At which biaxial strain in the (001) plane does the volume per atom of Sr2CaF6 (Immm) reach 15.31 Å³, within 0.04 Å³? We answer this with PBEsol calculations in the unnamed plane-wave code. Only the settings 0, +1.2, +2.4 and +3.6 % are available for runs.

The search begins at 0 %, with a result of 15.02 Å³. Stretching a crystal usually gives it more volume. With the value so far too low, the search continues at +2.4 %, which yields 15.43 Å³.

A straight line through the last two runs reaches the target at about +1.7 %. The nearest available setting is +1.2 %, which gives 15.22 Å³. No setting reaches the target. +1.2 % and +2.4 % are neighbouring settings whose results bracket 15.31 Å³, but neither lies within the tolerance. The closer one is +1.2 %, with 15.22 Å³. A straight line between the two results reaches the target at about +1.7 %.